To establish the strain along [1-100] under uniaxial stress at which the density of MgZn5O6 (P3m1) equaled 5.209 g/cm³ to within 0.004 g/cm³, a series of PET-MAD-S 1.6 calculations was run in UPET. Only the settings -3, -1.5, 0, +1.5 and +3 % were available for the calculations.

A first calculation was performed at 0 % and yielded 5.244 g/cm³. The next step followed from the fact that stretching a crystal usually lowers its density. Given that the value so far was too high, +3 % was evaluated and produced 5.207 g/cm³.

This value fell within the tolerance, so the search was concluded after two runs. Exactly 5.209 g/cm³ would be reached at about +2.84 %, as estimated by interpolation between the runs.